For Pt3Se4S2 (single layer), the lattice parameter a depends on share of Se replaced by Te. The aim is a value of 3.6689 Å, within 0.0080 Å. The calculations are done with PBEsol in VASP. The settings at which a calculation may be performed are restricted to 0, 25, 50, 75 and 100 %.

At 75 %, the first run yields 3.7560 Å.

The value is too high. With one run, the direction is open. A second run at 25 % yields 3.6743 Å. At 25 % the value is 3.6743 Å. That is within the tolerance. The search is done after two runs.